Searching crystals of space group Pnma for a target volume per atom

Which of these 12 crystals of space group Pnma has a volume per atom of 13.74 Å³, to within 0.70 Å³? We find out by calculating candidates one after another with PBEsol in GPAW 26.7.0.

The mean atomic mass of each candidate is already known and is listed below.

```
candidate	mean atomic mass (u)
PdSi	67
Pt2Ge3	122
KTaO3	54
SrHfO3	63
NbMnP	60
CsSnCl3	72
CsPbBr3	116
CoSi	44
TiSO5	23
ZrGe	82
Pt2Ge	154
MoSiGe	66
```

Among crystals of space group Pnma, those with a higher mean atomic mass mostly have a larger volume per atom as well, judging by earlier results. That shapes which candidate we try. Our first run is on NbMnP, which gives 12.78 Å³. That is too low, so we move to a crystal with a higher mean atomic mass: MoSiGe, at 66 u. It gives 14.75 Å³. Since the value is too high, we try SrHfO3, which has a lower mean atomic mass of 63 u. Result: 13.56 Å³. This is the crystal we were looking for, so the search stops after three runs.